The aim here is to find the share of Cd replaced by Bi at which the lattice parameter b of Cd2Sn2Sb3P (C2) reaches 6.489 Å within 0.009 Å, using r2SCAN calculations in the unnamed code. Runs are available at 0, 8.33, 12.5 and 25 % and at no other settings, which means the setting in question can only be one of these.

The search begins at 12.5 %, where the result is 6.515 Å. Being too high, this value calls for a second run to settle the direction, made at 8.33 % and giving 6.492 Å. This lies within the tolerance, so the search ends here after two runs.